Determination of the biaxial strain in the (001) plane that gave Ti2N (I4_1/amd) the wanted volume per atom

At which biaxial strain in the (001) plane does the volume per atom of Ti2N (I4_1/amd) come to 12.280 Å³, within 0.010 Å³? GFN1-xTB calculations in tblite 0.8.0 were used to find out. Runs were possible only at -0.75, 0, +0.75 and +1.5 %.

The starting point was +0.75 %. The result was 12.307 Å³. The last result was too high. The next setting, -0.75 %, was chosen on the side indicated by the fact that stretching a crystal usually gives it more volume. It gave 12.186 Å³. The target lay between the results at -0.75 % and +0.75 %, so 0 % was run next. It gave 12.251 Å³. Between the neighbouring settings 0 % and +0.75 % the result crossed 12.280 Å³, but no available setting came within the tolerance. The best result was 12.307 Å³, from +0.75 %. A linear estimate placed the crossing near +0.39 %.